We searched for the biaxial strain in the (001) plane that brings the strain normal to the plane of TaAlPb2O6 (P4/mmm) to 0.399 % within 0.080 %, calculating each setting with r2SCAN in VASP. The available runs are restricted to -1, -0.5, +0.5 and +1 %, and intermediate settings were not computed.

At -1 %, the starting point, the result is 0.836 %. The value so far is too high, and since a crystal that is stretched in a plane usually gets thinner across it, the next run moved to -0.5 %, which gave 0.411 %. This lies within the tolerance around the target of 0.399 %, so the search ends after two runs.